# Finding the biaxial strain in the (0001) plane that gives VGe2Sb (R3m) a target density

At which biaxial strain in the (0001) plane does VGe2Sb (R3m) attain a density of 6.695 g/cm³, within 0.020 g/cm³? LDA calculations in CP2K 2026.2 address this. Runs are available at 0, +1.2, +2.4 and +3.6 % and at no intermediate values.

Initially, at 0 %, the value is 7.031 g/cm³.

At this stage the result is too high. It is known that stretching a crystal usually lowers its density. The search therefore moves to +1.2 %, which yields 6.918 g/cm³.

From a straight line through the two latest results, the target lies near +3.6 %. We use +3.6 %, the closest setting, and obtain 6.691 g/cm³.

This value is within the tolerance, and the search stops here after three runs.